We wanted to find the biaxial strain in the (001) plane at which InAgBi2 (Immm) had a volume per atom of 28.89 Å³, give or take 0.04 Å³. For that we ran PBE in CP2K. Only the settings -2, -1, 0, +1 and +2 % are admissible for the calculations.

We started at -2 % and got 28.66 Å³. Since stretching a crystal usually gives it more volume, and our value was too low, we went to 0 % next. It came out at 29.07 Å³. The linear estimate from the last two runs put the target at about -0.9 %, so we went to -1 %, the nearest available setting. That gave 28.87 Å³. With 28.87 Å³ at -1 %, the target was met. That took three runs in total.